Screening films that contain indium for one particular surface energy

Among 12 films that contain indium, we look for a surface energy of 1.629 J/m², within 0.060 J/m². Calculations with r2SCAN in VASP handle one candidate at a time. Previous work has computed the mean nearest-neighbour distance for each candidate. The table collects these values.

\begin{tabular}{lrrr}
\hline
candidate & crystal structure & film & mean nearest-neighbour distance (Å) \\
\hline
Sc2InNi2(100) & P4/mbm & 7.1 Å & 2.565 \\
CuInS2(110) & I-42d & 9.7 Å & 2.308 \\
AlGaInN3(001) & P2\_1 & 9.8 Å & 1.899 \\
InBP2(11-20) & R3m & 5.4 Å & 2.074 \\
Al2InN3(110) & Cmc2\_1 & 9.8 Å & 1.893 \\
In3Sb2As(100) & I-4m2 & 6.8 Å & 2.745 \\
In2Ni3Sb2(001) & C2/m & 14.9 Å & 2.531 \\
GaInN2(11-20) & R-3m & 9.4 Å & 2.029 \\
GaIn4As5(100) & I-4 & 4.7 Å & 2.584 \\
LaInO(100) & P4/nmm & 6.1 Å & 2.540 \\
In3Ru(001) & P4\_2/mnm & 7.2 Å & 2.675 \\
Al2In(11-20) & CdI2 type & 7.5 Å & 2.807 \\
\hline
\end{tabular}

Earlier results for films that contain indium show a pattern. Those with a larger mean nearest-neighbour distance mostly have a lower surface energy. That helps steer the search.

First up is CuInS2(110), with a result of 0.518 J/m². The result falls short. We turn to a crystal with a smaller mean nearest-neighbour distance: Al2InN3(110), at 1.893 Å. Its result is 2.064 J/m². A linear estimate from the last two results points to a mean nearest-neighbour distance near 2.010 Å. The closest remaining candidate is GaInN2(11-20), with 2.029 Å. Its result is 1.589 J/m². This crystal is the one the search was looking for.